# Biaxial strain in the (110) plane as a handle on the in-plane stress of AlPtMo6 (Pm-3)

The question here is which biaxial strain in the (110) plane brings the in-plane stress of AlPtMo6 (Pm-3) to 3.2 GPa, with a tolerance of 0.7 GPa. The runs were done with PBEsol in VASP 6.6.1. Runs are possible only at the following settings: -1.6, -0.8, +0.8 and +1.6 %.

Starting at -1.6 %, we get -7.8 GPa.

The value so far is too low. Since more stretching needs more tensile stress, the next run uses +0.8 %, which gives 3.6 GPa.

This is within the tolerance, so the search ends here.